### Strain along [001] under uniaxial stress needed for SiGeSe2S2 (C2) to reach a target band gap

For SiGeSe2S2 (C2), the strain along [001] under uniaxial stress was sought at which the band gap equalled 2.817 eV to within 0.005 eV. All runs used G0W0@PBEsol in VASP 6.6.1. Structural relaxation had been done separately, with LDA. The calculations could be set up at -0.5, 0, +0.5 and +1 % and at no other settings.

The first run, at 0 %, gave 2.745 eV.
The first value was below the target. A probe at −0.5 % was made next and yielded 2.715 eV.
By linear estimate from the two latest runs, the target lay near +1.20 %. The next run used +1 % and gave 2.814 eV.
This was within the tolerance, and the search ended after three runs.